A search among crystals of four elements for a prescribed electronic permittivity

Which of 9 crystals of four elements has an electronic permittivity of 4.4, to within 0.1? To answer this, candidates are calculated one after another with r2SCAN in the unnamed code. For each candidate, the band gap is available from earlier calculations. The values are as follows.

| candidate | structure | band gap (eV) |
|---|---|---|
| Li2TaNbO6 | R-3 | 3.3 |
| Ba2LaTaO6 | R-3 | 4.2 |
| Y2TaNbO8 | C2 | 4.2 |
| MgSnB2O6 | R-3 | 4.7 |
| Hf2SiGeO8 | I-4m2 | 5.7 |
| Cd2SiGeO6 | R3 | 2.7 |
| Al4GaAsP4 | R3m | 1.7 |
| Ba2SrCaO8 | Immm | 3.2 |
| ZrAsPS6 | Pm | 1.6 |

Since earlier results for crystals of four elements show a lower electronic permittivity mostly where the band gap is larger, the candidates are chosen with this in view. The first candidate is Al4GaAsP4, with a calculated electronic permittivity of 7.9. As the result exceeds the target, the next candidate should have a larger band gap. MgSnB2O6, at 4.7 eV, is chosen and yields 3.2. Since the result is too low, the search moves to a smaller band gap. The candidate Li2TaNbO6, whose band gap is 3.3 eV, gives 5.3. Since the result is too high, the search moves to a larger band gap. The candidate Ba2LaTaO6, whose band gap is 4.2 eV, gives 4.3. Accordingly, this is the crystal sought, and the search is concluded.